**Si3Ge (P3m1): the biaxial strain in the (0001) plane that gives a wanted density**

Question: which biaxial strain in the (0001) plane gives Si3Ge (P3m1) a density of 3.00 g/cm³, to within 0.01 g/cm³? Runs with GPAW 26.7.0 at the PBE level settle it. The calculations are limited to -2.4, -1.2, 0, +1.2 and +2.4 %.

At 0 %, the starting value is 3.06 g/cm³.

So far the result is too high, and stretching a crystal usually lowers its density. The search therefore moves to +1.2 %, with 3.00 g/cm³.

That is within tolerance, so no further run is needed. The search took two runs.